Which of 10 crystals that contain carbon has a mean nearest-neighbour distance of 2.179 Å, within 0.010 Å? To answer this, the mean nearest-neighbour distance is calculated with vdW-DF-cx in SIESTA for one candidate after another.

Each candidate's mean atomic mass is already available and is shown in the table below.

| candidate | structure | mean atomic mass (u) |
|---|---|---|
| NbSiSnC | Pmm2 | 62.9 |
| SnC | zinc blende | 65.4 |
| ZrTa2C3 | C2/c | 81.5 |
| HfSiSnC | Pmm2 | 84.3 |
| HfTi2CN2 | I4/mmm | 52.4 |
| HfMo2CN2 | P3m1 | 68.4 |
| Hf3Al2W3C4 | P3m1 | 99.1 |
| TiSiC2 | P-4m2 | 25.0 |
| Ag2CO3 | C2/m | 46.0 |
| SiC | R3m | 20.0 |

The selection is guided by a trend seen in earlier results for crystals that contain carbon: a higher mean atomic mass mostly comes with a larger mean nearest-neighbour distance.

First, Hf3Al2W3C4 is calculated, giving 2.283 Å. This is too high, so the next candidate has a lower mean atomic mass: HfSiSnC, whose mean atomic mass is 84.3 u. It gives 2.180 Å. The result lies within the tolerance, which makes this the crystal the search set out to find.